## Tuning the lattice parameter b of Ni2PdPtSi4 (Pm) by share of Si replaced by Ge

For Ni2PdPtSi4 (Pm), we want the share of Si replaced by Ge at which its lattice parameter b equals 3.53 Å within 0.01 Å. Runs with PBEsol in VASP settle this. The settings available for the runs were 0, 25, 50, 75 and 100 %, and no others.

We start at 75 %, which gives 3.50 Å. Since the value is too low and one run leaves the direction open, we add a run at 50 %, giving 3.48 Å. The step went in the wrong direction. We turn around and run at 100 %, which gives 3.53 Å. That is close enough to the target of 3.53 Å, and the search stops after three runs.